Among 11 crystals that contain silver, which reaches a maximum zone-centre phonon frequency without LO shift of 215.5 cm⁻¹ to within 8.0 cm⁻¹? UPET 0.3.1 calculations with PET-OMAD-S, one candidate at a time, will tell.

The candidates and their known mean atomic mass:

| candidate | structure | mean atomic mass (u) |
|---|---|---|
| AgPtW2 | Pmm2 | 167.7 |
| Ca2AgAu | Heusler | 96.2 |
| Al2CuAg | R3m | 56.3 |
| Lu4Ag2AuRu | R-3m | 151.7 |
| In5AgSe8 | F-43m | 93.8 |
| Li4AlAgSn2 | C2/m | 50.0 |
| Y3Mg3CuAg2 | Amm2 | 68.8 |
| AgMo | P4/nmm | 101.9 |
| ZnCuAgGeS4 | I-4 | 54.7 |
| TaAg | P4/nmm | 144.4 |
| SrAg4SbAs | R3m | 102.3 |

The mean atomic mass serves as a guide here, since earlier results for crystals that contain silver show that a higher mean atomic mass mostly comes with a lower maximum zone-centre phonon frequency without LO shift.

The first candidate is TaAg, with a maximum zone-centre phonon frequency without LO shift of 165.8 cm⁻¹. Below the target. Next is SrAg4SbAs, whose mean atomic mass is lower at 102.3 u, with a result of 160.2 cm⁻¹. With SrAg4SbAs the result moved the wrong way, which shows that the mean atomic mass does not account for everything. Since that is too low, Y3Mg3CuAg2, with a lower mean atomic mass of 68.8 u, is next. Result: 283.3 cm⁻¹. Linear estimate: mean atomic mass ≈ 87.3 u. Closest remaining candidate: In5AgSe8, at 93.8 u. Result: 220.8 cm⁻¹. This is the crystal that was looked for. Total: four runs.